# The biaxial strain in the (001) plane at which Hf2TaSeS5 (Cm) attains a given mean nearest-neighbour distance

For Hf2TaSeS5 (Cm), the aim is a mean nearest-neighbour distance of 2.513 Å, within 0.001 Å, by adjusting the biaxial strain in the (001) plane. Each run is calculated with PBE+D3(BJ) in VASP 6.6.1. Runs could be performed at -1.5, 0, +1.5 and +3 % and at no other settings.

A first calculation at 0 % gives 2.503 Å. It is known that stretching a crystal usually moves its atoms apart. As the current value is too low, the next run uses +3 % and gives 2.513 Å. The result meets the target of 2.513 Å within the tolerance, so the search stops here.